Selection among antimony-doped crystals by substitution energy

This section searches 13 antimony-doped crystals for a substitution energy of 1.1 eV within 0.2 eV, calculating one candidate at a time with PBE+D3(BJ) in GPAW. The following table lists the candidates together with their change in volume per atom, taken from earlier calculations.

<table>
<tr><th>candidate</th><th>crystal structure</th><th>defect</th><th>change in volume (%)</th></tr>
<tr><td>Mo2Se3S</td><td>P-6m2</td><td>Sb-doped, cell of 36 atoms</td><td>2.338</td></tr>
<tr><td>Ga2CS</td><td>R3m</td><td>Sb-doped, cell of 28 atoms</td><td>2.784</td></tr>
<tr><td>TiSn3Se4S4</td><td>P3m1</td><td>Sb-doped, cell of 36 atoms</td><td>0.006</td></tr>
<tr><td>Sn4Se3S5</td><td>Cm</td><td>Sb-doped, cell of 24 atoms</td><td>0.221</td></tr>
<tr><td>NbWTe2Se2</td><td>P-6m2</td><td>Sb-doped, cell of 24 atoms</td><td>2.940</td></tr>
<tr><td>WSeS</td><td>P6_3mc</td><td>Sb-doped, cell of 24 atoms</td><td>0.965</td></tr>
<tr><td>SnS2</td><td>CdI2 type</td><td>Sb-doped, cell of 27 atoms</td><td>0.124</td></tr>
<tr><td>GaInSeS</td><td>R3m</td><td>Sb-doped, cell of 28 atoms</td><td>0.713</td></tr>
<tr><td>BiSe</td><td>P-3m1</td><td>Sb-doped, cell of 36 atoms</td><td>−0.459</td></tr>
<tr><td>As4P</td><td>Cm</td><td>Sb-doped, cell of 30 atoms</td><td>1.659</td></tr>
<tr><td>Hf3Se2S4</td><td>P-3m1</td><td>Sb-doped, cell of 36 atoms</td><td>0.404</td></tr>
<tr><td>Mo2TeS3</td><td>P-6m2</td><td>Sb-doped, cell of 36 atoms</td><td>−0.569</td></tr>
<tr><td>WSe2</td><td>P6_3/mmc</td><td>Sb-doped, cell of 24 atoms</td><td>4.206</td></tr>
</table>

For antimony-doped crystals, previous calculations indicate that the substitution energy is mostly higher where the change in volume per atom is larger. The candidates are selected on this basis.

1. Sb-doped Mo2Se3S is calculated first and gives 4.4 eV.
2. Since the value is too high, the search moves to a smaller change in volume per atom and takes Sb-doped Mo2TeS3 (−0.569 %), which yields 0.5 eV.
3. The last two results, connected by a straight line, point to a change in volume per atom of about −0.122 %. The next candidate is therefore Sb-doped TiSn3Se4S4, whose change in volume per atom of 0.006 % is closest. Its result is 0.7 eV.
4. Joining the two most recent results by a straight line indicates a change in volume per atom of about 1.156 %. Among those left, Sb-doped WSeS (0.965 %) lies nearest and gives 2.2 eV.
5. A straight line through the last two results places the target at a change in volume per atom of about 0.262 %. Of the remaining candidates, Sb-doped Sn4Se3S5 comes nearest (0.221 %), and it gives 1.5 eV.
6. Too high a result calls for a smaller change in volume per atom. The candidate Sb-doped SnS2, at 0.124 %, gives 1.1 eV.

With this result the search among the crystals is complete, after six runs.